Required pressure for a given density of MgZn3O4 (Pm)

Goal: find the pressure that brings the density of MgZn3O4 (Pm) to 5.102 g/cm³ within 0.010 g/cm³, using rigid-ion Morse calculations in LAMMPS. For this check, calculations are possible at 0, 2, 4 and 6 GPa only, and I cannot add intermediate settings.

My first setting was 0 GPa, which gives 5.031 g/cm³.

It is known that pressure raises the density. The value I have is too low, so I stepped to 2 GPa on the appropriate side and obtained 5.101 g/cm³.

This is close enough to the target of 5.102 g/cm³, and the search ends after two runs.